Finding the biaxial strain in the (001) plane at which TiPbO4 (Cmmm) reaches a set minimum direct gap

At which biaxial strain in the (001) plane does the minimum direct gap of TiPbO4 (Cmmm) reach 2.320 eV, within 0.020 eV? We answer this with HSE06 calculations in VASP. These calculations start from structures that had already been relaxed with LDA. We can only run the calculations at -1.2, 0, +1.2 and +2.4 %.

The first run, at 0 %, gives 2.431 eV. Since the value is too high and one run cannot tell the direction, we also run at -1.2 %. The result is 2.540 eV. The linear estimate from the last two runs puts the target near +1.2 %. We run at +1.2 %, the closest setting available, and get 2.326 eV. This meets the target of 2.320 eV within the tolerance. The search is complete.